We wanted to find the strain along [1-100] under uniaxial stress at which the density of Ti8Al4CN3 (P-3m1) came to 4.33 g/cm³, within 0.01 g/cm³, and answered this with PET-MAD-S 1.6 calculations in UPET. Only -3, -2, -1 and 0 % were open to calculation, so the answer had to be chosen from among these values.

The first run, at 0 %, gave 4.24 g/cm³. The result so far was too low. Since stretching a crystal usually lowers its density, the next run used −1 %, which gave 4.26 g/cm³. The last step went the right way but not far enough, so the next run was made further on, at −3 %. It gave 4.32 g/cm³. The result was close enough to 4.33 g/cm³, within the tolerance, and the search stopped here.

Each of the runs above appears in the table below, listed in the order of calculation.

| strain (%) | density (g/cm³) |
|---|---|
| 0 | 4.24 |
| −1 | 4.26 |
| −3 | 4.32 |